Crystals of three elements with a prescribed minimum direct gap

Which of the 14 crystals of three elements has a minimum direct gap of 3.2 eV, within 0.2 eV, is found by calculating candidates in turn with PBE in VASP 6.6.1.

For each candidate, the mean nearest-neighbour distance is already available from previous calculations:

```
candidate              mean nearest-neighbour distance (Å)
Y2SiO5 (Cmcm)                                       1.9157
SiSnSe4 (P2)                                        2.3879
MgSiP2 (I-42d)                                      2.3376
ZrTiS4 (P4/nbm)                                     2.3974
Al5GaAs6 (Pmm2)                                     2.4821
Sc3AlN4 (P-6m2)                                     2.1081
TiNiSi (half-Heusler)                               2.4140
RbBiS2 (R-3m)                                       2.9959
SrHfO3 (Imma)                                       2.1772
CaCrO4 (I4_1/amd)                                   1.7846
ZrTiSe4 (P2_1/m)                                    2.6338
Ca2MgF6 (P-3m1)                                     2.2313
Al5AuS8 (F-43m)                                     2.3589
K4P3I3 (Cm)                                         2.9636
```

Within crystals of three elements, earlier results show that candidates with a larger mean nearest-neighbour distance mostly have a smaller minimum direct gap. The next candidate is chosen accordingly. The search begins with TiNiSi, which gives 1.3 eV. The value is below the target. The next candidate, Y2SiO5, has a smaller mean nearest-neighbour distance of 1.9157 Å and yields 3.8 eV. Linear estimate: mean nearest-neighbour distance about 2.0353 Å. Nearest remaining candidate: Sc3AlN4, 2.1081 Å. Result: 1.7 eV. After three runs, the search stops here. The rule and the results so far place the mean nearest-neighbour distance of the wanted crystal between 1.9157 Å and 2.1081 Å. No untried candidate has a mean nearest-neighbour distance in that range. The closest value came from Y2SiO5, with 3.8 eV.